Which share of Ru replaced by Rh gives the target volume per atom in Ru (fcc)

For Ru (fcc), the volume per atom is to be brought to 13.46 Å³ within 0.01 Å³ by choosing the share of Ru replaced by Rh. Runs use PBEsol in the unnamed plane-wave code. The available settings are 0, 25, 50, 75 and 100 %, and no others.

The first run, at 25 %, gives 13.39 Å³. That is too low, and one run does not show which way to go. A second run at 75 % gives 13.46 Å³. This is close enough, and the search ends.